**Finding the pressure that gives AlAs (zinc blende) a chosen maximum zone-centre phonon frequency without LO shift**

At what pressure does AlAs (zinc blende) reach a maximum zone-centre phonon frequency without LO shift of 341.8 cm⁻¹, to within 0.9 cm⁻¹? Calculations with GFN1-xTB in tblite answer this. The set of possible runs is fixed: 0, 0.5, 1, 1.5 and 2 GPa.

The first run, at 0 GPa, gives 338.1 cm⁻¹. The first run used the setting at one end of the range, and its value came out too low. That leaves only the settings on one side, so 0.5 GPa is tried next. It gives 342.3 cm⁻¹. That is within the tolerance, and the search is complete.